GaB5N6 (P-62m): adjusting biaxial strain in the (11-20) plane to reach a set density

At what biaxial strain in the (11-20) plane does GaB5N6 (P-62m) have a density of 3.024 g/cm³, within 0.006 g/cm³? rev-vdW-DF2 runs in VASP are used to find out. The available settings are -2.4, -1.6, -0.8 and 0 %, and nothing in between can be run.

Run one: -2.4 %, giving 3.107 g/cm³. Because stretching a crystal usually lowers its density, a value that is too high calls for a move toward -1.6 %. There the result is 3.064 g/cm³. A straight line through the last two runs reaches the target near -0.86 %. The nearest available setting is -0.8 %, which gives 3.023 g/cm³. Close enough to 3.024 g/cm³. The search stops after three runs.

For reference, the runs in the order they were carried out:

| strain (%) | density (g/cm³) |
|---|---|
| -2.4 | 3.107 |
| -1.6 | 3.064 |
| -0.8 | 3.023 |